## Reaching a set uniaxial stress in LiAgCl2 (R-3m) by changing the strain along [0001] under uniaxial stress

The question is at which strain along [0001] under uniaxial stress the uniaxial stress of LiAgCl2 (R-3m) reaches -0.231 GPa, within 0.030 GPa. We answer it with PBEsol calculations in VASP. The available runs are at -1, -0.5, +0.5 and +1 % only.

At +1 % the result is 0.335 GPa. We are too high at the moment. We know that more stretching needs more tensile stress. That points to -0.5 %, which gives -0.164 GPa. That step went the right way but not far enough, so we go on to -1 %. It gives -0.325 GPa. -1 % and -0.5 % are neighbouring settings, and the target of -0.231 GPa lies between their results. Neither result is within the tolerance, though. The closer one is -0.5 %, at -0.164 GPa. A straight line between the two results reaches -0.231 GPa at about -0.71 %.